At which pressure does the maximum zone-centre phonon frequency without LO shift of Li2TaPO6 (P4/m) come to 966.51 cm⁻¹, within 2.00 cm⁻¹? I answered this with PBE calculations in VASP 6.6.1. The available settings are 0, 2, 4 and 8 GPa. No runs are possible between or beyond these values.

The search began at 0 GPa, with a result of 928.30 cm⁻¹. Starting from the extreme setting gave a result below the target, so there was only one direction left to go. I moved to 4 GPa, and the result was 948.49 cm⁻¹. Following a straight line through the last two runs leads to about 7.6 GPa. The nearest available setting, 8 GPa, gave 967.40 cm⁻¹. Since this lies within the tolerance, no further runs were needed. The search took three runs in total.